# Screening crystals that contain calcium for a target density

This entry follows a search through 8 crystals that contain calcium for a density of 3.0 g/cm³, within 0.2 g/cm³. Each candidate is calculated in turn with revPBE, using SIESTA.

Here is the mean atomic mass of every candidate, known beforehand:

| candidate | structure | mean atomic mass (u) |
|---|---|---|
| Ca3GeO | Pm-3m | 41.8 |
| Ca3SiO | Pm-3m | 32.9 |
| Ca3MgF8 | Pm-3m | 24.7 |
| CaPbO2 | Pmma | 69.8 |
| Ba2CaOsO6 | Fm-3m | 60.1 |
| CaBi3 | Cu3Au type | 166.8 |
| Ca3SnO | Pm-3m | 51.0 |
| Ca3PbO | Pm-3m | 68.7 |

Among crystals that contain calcium, a higher mean atomic mass has mostly gone with a higher density in earlier results, and the search uses that as a guide.

The first candidate is Ca3SiO, with a density of 2.5 g/cm³.

That is too low, so next comes a crystal with a higher mean atomic mass: Ca3GeO, at 41.8 u. It gives 3.2 g/cm³.

That fits, so the search stops with this crystal.